This entry searches 12 crystals of space group C222 that contain silicon for one with a lattice parameter c of 6.5611 Å, within 0.0700 Å. Each candidate is calculated in turn with PBE in Quantum ESPRESSO.

For every candidate, the mean atomic mass is known in advance. Here it is:

| candidate | mean atomic mass (u) |
|---|---|
| Si2SnO6 | 30.10 |
| TiSi2O6 | 22.23 |
| Ti2NbSi6 | 39.68 |
| HfTa2Si6 | 78.77 |
| Si2CO6 | 18.24 |
| ZrSi3O8 | 25.29 |
| NbW2Si6 | 69.90 |
| ZrTi3Si8 | 38.29 |
| W2MoSi6 | 70.24 |
| HfSi2O6 | 36.74 |
| NbV2Si6 | 40.37 |
| HfTi3Si8 | 45.56 |

Earlier results for crystals of space group C222 that contain silicon show that those with a higher mean atomic mass mostly have a larger lattice parameter c, which helps guide the choice.

First up is TiSi2O6, with a result of 5.8546 Å.

That is below the target. Next comes NbV2Si6, with a higher mean atomic mass of 40.37 u, and it gives 6.4442 Å.

A linear estimate from the last two results points to a mean atomic mass of about 43.97 u. HfTi3Si8, at 45.56 u, is the nearest of those left, and its result is 4.8710 Å.

With HfTi3Si8, the result went the wrong way. The mean atomic mass alone does not decide the outcome, and the search carries on. Since the result is below the target, a crystal with a higher mean atomic mass comes next. HfTa2Si6, at 78.77 u, gives 6.6764 Å.

A linear estimate based on the last two results gives a mean atomic mass of about 76.65 u. Since W2MoSi6 is nearest among those left, at 70.24 u, it is calculated next and gives 6.6330 Å.

Since the result is above the target, a crystal with a lower mean atomic mass comes next. NbW2Si6, at 69.90 u, gives 6.5732 Å.

The result falls within the tolerance, so this crystal is the answer and no more candidates need checking.